This report tracks a search among 13 crystals that contain potassium for a maximum zone-centre phonon frequency without LO shift of 130.9 cm⁻¹ within 30.0 cm⁻¹, using MACE-MPA-0 in MACE, one candidate per run. Earlier calculations have already provided the bulk modulus of every candidate:

```
candidate    structure  bulk modulus (GPa)
KLaCrO4           I4mm                95.1
KSrIn3P4         P-43m                38.5
KSrNb2O6        P4/mmm               162.1
Rb3K3Bi2         P-6m2                10.1
KSn2BiO6        P4/mmm               141.8
KAs2       cubic Laves                51.5
KLaTi2O6         Fm-3m               181.9
KScNb2O6          Amm2               137.2
KCeTiO4         P4/nmm                84.3
KVO2            P4/mmm               112.5
KSrNbPO6         F-43m               170.5
K5Sr2P3           Fmmm                21.2
KScZr2O6          Amm2               121.0
```

In earlier results for crystals that contain potassium, the maximum zone-centre phonon frequency without LO shift is mostly higher where the bulk modulus is higher. This is used to pick candidates. KScNb2O6 comes first and gives 610.9 cm⁻¹. The result is above the target, so the next candidate has a lower bulk modulus. K5Sr2P3, at 21.2 GPa, gives 200.8 cm⁻¹. This is too high, so next is a crystal with a lower bulk modulus: Rb3K3Bi2, with 10.1 GPa. It gives 109.9 cm⁻¹. Rb3K3Bi2 meets the target with 109.9 cm⁻¹, after three runs.